I look among 16 crystals of three elements for one with a formation energy of -1.3331 eV/atom, within 0.1000 eV/atom. Each candidate is calculated separately with SevenNet-l3i5+D3(BJ) in SevenNet 0.13.0.

The table below lists the volume per atom of each candidate, taken from earlier calculations.

| candidate | volume per atom (Å³) |
|---|---|
| SrCd2P2 (P-3m1) | 23.31 |
| Cd3Br4F2 (I4/mmm) | 30.76 |
| ZrSi3O8 (C2/m) | 9.05 |
| LaAlO3 (I4/mcm) | 10.90 |
| TiSiO4 (P-6m2) | 20.82 |
| ZrPtS4 (P2/m) | 19.36 |
| ReTeS (F-43m) | 20.84 |
| Rb2PtC2 (P-3m1) | 26.10 |
| NbNO (I4_1md) | 13.39 |
| Sn2Se3S (Cm) | 25.34 |
| YSc4N5 (R-3m) | 11.82 |
| SnSiO4 (P-6m2) | 22.65 |
| SrTiO3 (cubic perovskite) | 12.02 |
| ScTaCl8 (P2) | 26.60 |
| Co4Si3Ge (R3) | 10.91 |
| MgZn3F8 (Immm) | 11.76 |

Among crystals of three elements, earlier results show that a larger volume per atom mostly comes with a higher formation energy. So I use the volume per atom to decide which candidate to try.

I start with ScTaCl8. The calculation gives -1.7168 eV/atom. The result is below the target. I therefore choose Cd3Br4F2, with a larger volume per atom of 30.76 Å³, and get -1.2775 eV/atom. This is the crystal I was after, which ends the search.